Finding the biaxial strain in the (001) plane at which Nb2W2Se7S (Pm) reaches a given density

Consider Nb2W2Se7S (Pm). Calculations with PBE+D3(BJ) in VASP are used to find the biaxial strain in the (001) plane at which its density equals 7.62 g/cm³, to within 0.02 g/cm³. Only the settings -2, -1, 0, +1 and +2 % are open to calculation, so the search proceeds over this list alone.

At +2 %, the starting point, the result is 7.57 g/cm³. At this stage the value is too low. It is known that stretching a crystal usually lowers its density, and so the setting 0 % should bring the value closer to the target. The run gives 7.81 g/cm³.

The target therefore lies between the results at 0 % and +2 %, so the next run is at +1 %, which lies between them. It gives 7.69 g/cm³. The search therefore ends without a setting that satisfies the tolerance. Between the neighbouring settings +1 % and +2 % the result passes through the target of 7.62 g/cm³, but neither run lands close enough to it. The best we can offer is +2 %, with 7.57 g/cm³. Interpolating linearly between the two results, we would expect to reach the target at about +1.6 %.